**Finding the pressure that gives InN (wurtzite) a chosen mean nearest-neighbour distance**

For InN (wurtzite), we searched for the pressure at which the mean nearest-neighbour distance equals 2.151 Å to within 0.001 Å, using PBEsol as implemented in ABINIT. Only the settings 0, 1.5, 3 and 4.5 GPa are accessible in these calculations.

At 0 GPa, the first calculation yields 2.159 Å. Our value is too high. We know that pressure usually brings the atoms closer together, so the next setting to try is 3 GPa, and it yields 2.144 Å. Fitting a straight line to the last two points gives an estimate of about 1.6 GPa. The next run is at the nearest available setting, 1.5 GPa, and gives 2.151 Å. That result lies within the tolerance, so the search stops after three runs.